## Biaxial strain in the (11-20) plane and the density of YAlO3 (P6_3/mmc)

Calculations with PET-OMat-S in UPET are used to determine the biaxial strain in the (11-20) plane at which YAlO3 (P6_3/mmc) has a density of 4.467 g/cm³, within 0.010 g/cm³. Because the runs were restricted to 0, +1.5, +3 and +4.5 %, intermediate settings are not considered here.

For the first run, at 0 %, the value obtained is 4.535 g/cm³. Given that stretching a crystal usually lowers its density, and that the present value is too high, the setting +3 % follows. Its result is 4.396 g/cm³. A straight line through the last two runs reaches the target at about +1.5 %. The nearest available setting is +1.5 %, which gives 4.468 g/cm³. In total three runs were needed, as this result falls within the tolerance.